# ZnSe (zinc blende): setting the volume per atom by way of the share of Se replaced by Te

Using PBE in ABINIT, we look for the share of Se replaced by Te that brings the volume per atom of ZnSe (zinc blende) to 29.6 Å³, within 0.3 Å³. We're limited here, because the only settings available for a run are 0, 25, 50, 75 and 100 %.

The first run is at 25 %, and it comes out at 25.0 Å³. That is too low, and from a single run we can't tell which way to move, so the second run goes at 0 %. It gives 23.5 Å³.

We stepped the wrong way there. Going to 50 %, on the opposite side, gives 26.5 Å³. Right direction, not enough distance, so we push on to 100 %, which gives 29.6 Å³. This lands close enough to 29.6 Å³, so we are done after four runs.